## Finding the right strain along [11-20] under uniaxial stress for the minimum direct gap of MgZnCd2S4 (P3m1)

The aim was a minimum direct gap of 1.528 eV for MgZnCd2S4 (P3m1), within 0.006 eV, by adjusting the strain along [11-20] under uniaxial stress. All runs were PBEsol calculations in VASP. The set-up only allows runs at -3.6, -2.4, -1.2 and 0 %, so I can't check any intermediate values.

At -3.6 %, the starting point, the result was 1.402 eV. The first run used a setting at one end of the range, and its result was too low. That leaves only the settings on one side, so I tried -1.2 % next, which gave 1.494 eV.

A linear estimate from the last two points puts the target at roughly -0.3 %, so the next run was at 0 %, the closest available setting, giving 1.531 eV. That falls within the tolerance, so no further runs were needed.

I've listed every run below in the order it was carried out.

| strain (%) | minimum direct gap (eV) |
|---|---|
| -3.6 | 1.402 |
| -1.2 | 1.494 |
| 0 | 1.531 |